### Searching crystals of space group C2/c for a target mean nearest-neighbour distance

Out of 13 crystals of space group C2/c, we look for one with a mean nearest-neighbour distance of 2.784 Å, within 0.040 Å, and compute the mean nearest-neighbour distance one candidate at a time with PET-OMat-S in UPET. The mean atomic mass is known for each crystal, and we list it below:

| candidate | mean atomic mass (u) |
|---|---|
| NaCu3F7 | 31.51 |
| CO2 | 14.67 |
| Zn2As3I | 80.40 |
| Mg3Ga2N4 | 29.82 |
| SnO2 | 50.24 |
| PdAs2 | 85.42 |
| Na3BSeS2 | 31.84 |
| TaW2Mo | 161.15 |
| Ta2NbC3 | 81.81 |
| ZnP2O6 | 24.81 |
| TiGe2O6 | 32.12 |
| SiO2 | 20.03 |
| GeO2 | 34.88 |

We lean on a trend from earlier results. In crystals of space group C2/c, the ones with a higher mean atomic mass mostly show a larger mean nearest-neighbour distance, and that tells us where to look. We begin with Na3BSeS2 and get 2.284 Å. Since we're below the target, we try Ta2NbC3, with its higher mean atomic mass of 81.81 u. It gives 2.229 Å. Here Ta2NbC3 pulls us away from the target, contrary to what mean atomic mass suggests. So mean atomic mass is not all that matters, and we continue. Since we're below the target, we try TaW2Mo, with its higher mean atomic mass of 161.15 u. It gives 2.773 Å. This crystal fits 2.784 Å, and the search ends here after three runs.